**Search among crystals of two elements for a target volume per atom**

Target: a volume per atom of 16.2 Å³, within 0.9 Å³. Candidates: 14 crystals of two elements. Each is calculated in turn with vdW-DF-cx in VASP. The mean atomic mass is known for all candidates and is given here.

```
candidate,structure,mean atomic mass (u)
TiPd,P4/mmm,77
BaS,rock salt,85
SiO2,P6_422,20
SmS,zinc blende,91
TiSe,NiAs type,63
BaO2,I4/mmm,56
HgTe,zinc blende,164
TaSe2,CdI2 type,113
Au2Pb,cubic Laves,200
TaN,NiAs type,97
NiO,rock salt,37
TiC,WC type,30
TiO2,P4_2/mnm,27
FeO,rock salt,36
```

For crystals of two elements, mean atomic mass and volume per atom mostly rise together: a higher mean atomic mass, a larger volume per atom. This guides which candidate comes next. Starting with TaSe2 gives a volume per atom of 21.3 Å³. The result is above the target. BaS has a lower mean atomic mass (85 u) and is tried next. It gives 32.4 Å³. The rule of thumb fails for BaS. Its result lies further from the target. Other things than the mean atomic mass matter too. Search continues. A value above the target calls for a crystal with a lower mean atomic mass. The choice falls on SiO2 (20 u), which yields 13.9 Å³. The last two results, joined by a straight line, point to a mean atomic mass of about 28 u. TiO2, at 27 u, is the closest left. It gives 10.4 Å³. TiO2 goes against the rule of thumb. Its result is further from the target. The mean atomic mass alone does not decide. The search continues. With the result below the target, the search moved to TiSe, whose mean atomic mass is higher at 63 u, and obtained 16.7 Å³. This is the one that was looked for, with the target of 16.2 Å³ met.